To settle which biaxial strain in the (001) plane yields a density of 7.827 g/cm³ for Ni3PtSi4 (Pm), within 0.007 g/cm³, a series of PET-OMat-S calculations was run in UPET. Runs are available at -1.5, -1, -0.5 and 0 % and at no other settings.

At 0 %, the opening run comes out at 7.740 g/cm³. So far the result is too low. Physics offers a guide here: stretching a crystal usually lowers its density. Following that hint, the next run uses -0.5 % and yields 7.776 g/cm³. A straight line through the last two runs reaches the target at about -1.21 %. The nearest available setting is -1 %, which gives 7.811 g/cm³. Since the last step was on course but too small, the next run is placed further along, at -1.5 %, and yields 7.846 g/cm³. Settings -1.5 % and -1 % sit next to each other in the available range, and the target of 7.827 g/cm³ falls between their results. Neither is close enough to count, however. The best that can be offered is -1 %, which gives 7.811 g/cm³, together with a linear estimate of about -1.23 % for where the target would be reached.